## Effect of share of Pb replaced by Sn on the mean nearest-neighbour distance of PbSe (rock salt), with a target value in view

At which share of Pb replaced by Sn does the mean nearest-neighbour distance of PbSe (rock salt) reach 2.9433 Å, within 0.0030 Å? I answer this with LDA calculations in CP2K. The settings I can compute are limited to 0, 25, 50, 75 and 100 %.

My first run is at 50 %. It gives 2.9725 Å.
That is too high, and one run does not show which way to go, so I try 75 %. It gives 2.9590 Å.
The last step went the right way but not far enough, so I go on to 100 %. It gives 2.9443 Å.
100 % gives 2.9443 Å, which is close enough to 2.9433 Å. That completes the search in three runs.

Below are the runs described above, listed from first to last.

```
share replaced (%)	mean nearest-neighbour distance (Å)
50	2.9725
75	2.9590
100	2.9443
```